# Matching a wanted ionisation energy among films that contain silicon

We have 9 films that contain silicon and want one with an ionisation energy of 8.56 eV, allowing 0.20 eV. Calculations with HSE06 in VASP 6.6.1 are made for one candidate at a time. We did not relax the structures with the same method: that step had already been done with PBE.

Earlier calculations have already provided the band gap for all candidates. They are collected in the following table.

| candidate | crystal structure | film | band gap (eV) |
|---|---|---|---|
| SiGe3(11-20) | P3m1 | 12.0 Å, H-capped | 1.51 |
| Si2Sn(11-20) | P-3m1 | 8.3 Å, H-capped | 1.86 |
| SiGeSn(010) | Cm | 6.3 Å, H-capped | 2.04 |
| Si2Sn3O10(001) | – | 8 Å, Si at the surface | 1.90 |
| K2SiF6(110) | – | 12 Å, F at the surface | 8.73 |
| Si2SnO6(001) | – | 8 Å, Sn at the surface | 1.62 |
| SiO2(110) | rutile | 9.0 Å | 5.23 |
| SiGe2Sn(100) | C2/m | 20.5 Å, H-capped | 0.68 |
| SiGe(100) | Pnma | 13.1 Å, H-capped | 1.23 |

To choose the next candidate, we use a trend seen in earlier results for films that contain silicon: where the band gap is larger, the ionisation energy is mostly higher as well.

Our first candidate, K2SiF6(110), has an ionisation energy of 10.02 eV.

The result is above the target. We therefore try SiO2(110), with a smaller band gap of 5.23 eV, and obtain 9.04 eV.

The value lies above the target. Moving to a smaller band gap, we calculate SiGeSn(010), whose band gap is 2.04 eV, and get 5.15 eV.

With three runs completed, the search has found nothing, and it is worth seeing why it stops. The rule guiding the search, applied to the results so far, calls for a band gap between 2.04 eV and 5.23 eV when aiming at 8.56 eV. No untried candidate falls between those values. The closest we came was 9.04 eV, for SiO2(110).